Which of 9 crystals of two elements has a density of 7.4 g/cm³, to within 0.2 g/cm³? We calculate the density with PBEsol in VASP, one candidate at a time. The candidates and their known mean atomic masses are as follows.

```
candidate,structure,mean atomic mass (u)
SnS2,CdI2 type,60.9
Ba3Ca,Cu3Au type,113.0
CsGa,Fd-3m,101.3
Al2O3,R-3c,20.4
InSb,I-4m2,118.3
Ni5Si2,Immm,49.9
WSe2,P6_3/mmc,113.9
TaW,Cmmm,182.4
CdS,Cmcm,72.2
```

Among crystals of two elements, a higher mean atomic mass has mostly gone together with a higher density in earlier results, and we use this to choose.

We calculate Ba3Ca first and obtain 3.5 g/cm³.

The result lies below the target. We therefore move to TaW, with a higher mean atomic mass of 182.4 u, and obtain 18.3 g/cm³.

A linear estimate based on the last two results suggests a mean atomic mass of about 131.3 u. We therefore calculate InSb, whose mean atomic mass of 118.3 u is the nearest remaining, and find 7.3 g/cm³.

Since the result lies within the tolerance, this is the crystal sought and no further candidates need checking.